Task: find the shear strain between [001] and [110] at which TiS2 (Fd-3m) has a band gap of 0.24 eV (tolerance 0.01 eV). Calculations are run with HSE12s in VASP 6.6.1. Prior to these calculations, all structures had been relaxed with r2SCAN. Only the settings 0, +1.12, +2.25 and +3.38 % are available for calculation.

The search begins at 0 %, which gives 0.33 eV. The first run was made at an end of the available range and gave a value that was too high, so only settings on one side remain. +2.25 % was run next and gave 0.24 eV. This is within the tolerance, and the search ends.